At which biaxial strain in the (100) plane does the volume per atom of NiCuAg4Sn2 (Pm) reach 17.86 Å³, within 0.02 Å³? Calculations with PET-OMat-S in UPET 0.3.1 answer this. We can run at 0, +0.8, +1.6 and +2.4 % and at no other setting.

A first calculation at +0.8 % yields 17.65 Å³. +1.6 % is run next, because the value is too low and stretching a crystal usually gives it more volume. It gives 17.74 Å³.

A linear estimate from the last two runs puts the target at about +2.67 %, so we run the closest setting, +2.4 %, and get 17.85 Å³. The target, 17.86 Å³, is met within tolerance, and the search ends.